Using PBEsol in SIESTA 5.4.2, we search for the pressure that gives WSnO5 (Pmm2) a lattice parameter c of 3.7411 Å, within 0.0050 Å. At settings other than 0, 4, 8 and 12 GPa, no runs could be done.

Starting at 0 GPa gives a value of 3.8342 Å. Up to this point the value was too high. It is known that pressure usually shortens the lattice parameters, so the search moved to 4 GPa and obtained 3.7994 Å. A straight line through the last two runs reaches the target at about 10.7 GPa. The nearest available setting is 12 GPa, which gives 3.7391 Å. The difference from the target is within the tolerance, and the search was complete after three runs.